Determination of the biaxial strain in the (010) plane at which Ga5As2P3 (C2) attains a specified volume per atom

Calculations with r2SCAN, carried out in VASP 6.6.1, were used to determine the biaxial strain in the (010) plane at which the volume per atom of Ga5As2P3 (C2) equals 20.941 Å³ within 0.040 Å³. The search is restricted to the computed settings, namely -3, -2, -1 and 0 %.

Starting at -2 %, the value obtained is 20.694 Å³. As stretching a crystal usually gives it more volume, and the value obtained so far was too low, the search continued with -1 %. The result was 20.944 Å³.

With this result the target of 20.941 Å³ is met within the tolerance, and the search ends. By interpolation between runs, the setting for exactly 20.941 Å³ is about -1.01 %.